The goal is a formation energy of -0.9586 eV/atom, within 0.0900 eV/atom, among 10 crystals that contain tin. The candidates are calculated one by one with r2SCAN+rVV10 in the unnamed code.

From previous calculations we already know the mean nearest-neighbour distance of each candidate. These values are listed here.

\begin{tabular}{lr}
\hline
candidate & mean nearest-neighbour distance (Å) \\
\hline
SnSiO3 (P2/c) & 1.7292 \\
Sn2PbSeS2 (Cmcm) & 2.8742 \\
MgGeSn4O6 (Pmm2) & 2.0770 \\
NbSn2BiO6 (Pmm2) & 2.0505 \\
HfSnPb2O6 (P4/mmm) & 2.2038 \\
WSnS4 (P3m1) & 2.4865 \\
Cs2Sn2O3 (R-3m) & 2.3735 \\
TiNb2SnSe4S4 (C2/m) & 2.5345 \\
FeRu5Sn6 (C2/m) & 2.6573 \\
NiAuSn6Bi2 (C2) & 2.7428 \\
\hline
\end{tabular}

For crystals that contain tin, earlier results suggest that the mean nearest-neighbour distance and the formation energy mostly rise together, so those with a larger mean nearest-neighbour distance tend to have a higher formation energy. This guides the choice.

Starting with NiAuSn6Bi2, the formation energy is 0.0095 eV/atom. The target lies below this value. The next crystal should have a smaller mean nearest-neighbour distance, and Cs2Sn2O3, at 2.3735 Å, is chosen. Its result is -1.6166 eV/atom. A straight line through the last two results puts the target at a mean nearest-neighbour distance of about 2.5229 Å. Of the remaining candidates, TiNb2SnSe4S4 comes nearest with 2.5345 Å, and it gives -0.9994 eV/atom. This is the crystal we were looking for, so the search ends here, after three runs.